Search over biaxial strain in the (100) plane for the target band gap of TaNbO5 (P2/m)

The goal is the biaxial strain in the (100) plane that brings the band gap of TaNbO5 (P2/m) to 1.68 eV, with a tolerance of 0.01 eV. The runs use LDA in SIESTA. All calculations use structures relaxed beforehand with r2SCAN. We can run calculations only at -1, -0.5, 0, +0.5 and +1 %.

At 0 %, the first calculation yields 1.62 eV. The first result falls short of the target, but one point does not fix the direction. A run at +0.5 % gives 1.58 eV. We turn back and run at -0.5 %, on the other side, which gives 1.65 eV. A straight line through the last two runs reaches the target at about -0.93 %. The nearest available setting is -1 %, which gives 1.69 eV. The target of 1.68 eV is met within the tolerance, so no further run is needed.